Memo: which of the crystals that contain titanium meets the wanted formation energy

This memo covers a search through 10 crystals that contain titanium for a formation energy of -0.27 eV/atom, with a tolerance of 0.03 eV/atom. I run PBEsol calculations in the unnamed code on one candidate at a time.

I collected the volume per atom of the candidates from earlier calculations in the following table.

```
candidate            volume per atom (Å³)
TiMnRhGe (F-43m)                     12.9
Ti2TaW (F-43m)                       16.4
ZrTi2C3 (P-3m1)                      10.8
Ti3Al2Ni3 (Pm)                       13.3
TiZn4SiO8 (F-43m)                    10.2
TiMnCo4Si2 (P4/nmm)                  11.1
TiWGe (I4mm)                         15.2
TiMo7 (P4/mmm)                       15.3
ZrTiGe (P4/nmm)                      17.9
TiWC (I-4m2)                         12.6
```

Among crystals that contain titanium, a larger volume per atom has mostly gone with a higher formation energy in earlier results, so I chose the next candidate on that basis. The first calculation, for ZrTi2C3, gives a formation energy of -0.87 eV/atom. Below the target, so next comes Ti3Al2Ni3, whose volume per atom is larger at 13.3 Å³. It gives -0.42 eV/atom. The value lies below the target, which points to a larger volume per atom. The next candidate is TiWGe, with 15.2 Å³, and it yields -0.26 eV/atom. This crystal meets the criterion, so I stopped after three runs.